In this exercise, we search 13 films with (11-20) faces for one with a surface energy of 1.4 J/m², to within 0.1 J/m². Each candidate is calculated separately with PET-OMAD-S in UPET 0.3.1. The table below lists the mean nearest-neighbour distance for each candidate, taken from earlier calculations.

```
candidate,crystal structure,film,mean nearest-neighbour distance (Å)
In3Sb2P(11-20),P3m1,6.7 Å,2.679
CdGeN2(11-20),P3m1,9.8 Å,1.908
HfTiTaN3(11-20),P3m1,6.1 Å,2.058
LiAlO2(11-20),R-3m,11.2 Å,1.897
AuPd(11-20),R-3m,7.1 Å,2.716
ZrNbCN(11-20),P3m1,6.2 Å,2.096
LiCoO2(11-20),P6_3mc,5.7 Å,1.839
GaAs(11-20),wurtzite,12.0 Å,2.433
AlTlSeS(11-20),R3m,3.7 Å,2.530
CdPbSeS(11-20),R3m,8.3 Å,2.599
MgTe(11-20),wurtzite,11.4 Å,2.745
GaIn4As5(11-20),R3m,6.4 Å,2.575
CdS(11-20),NiAs type,15.3 Å,2.629
```

Earlier results for films with (11-20) faces show that those with a larger mean nearest-neighbour distance mostly have a lower surface energy. We use this to guide the choice. First we calculate MgTe(11-20) and obtain 0.3 J/m². The result is below the target. We therefore pick a crystal with a smaller mean nearest-neighbour distance, GaAs(11-20) (2.433 Å), and get 0.6 J/m². That is too low, so the next candidate should have a smaller mean nearest-neighbour distance: ZrNbCN(11-20), with 2.096 Å. It gives 3.0 J/m². This is where the search stops without a match. Going by the results so far and the rule we used to pick candidates, the crystal we want should have a mean nearest-neighbour distance between 2.096 Å and 2.433 Å. None of the untried candidates falls in that window. The closest we got was GaAs(11-20), with 0.6 J/m².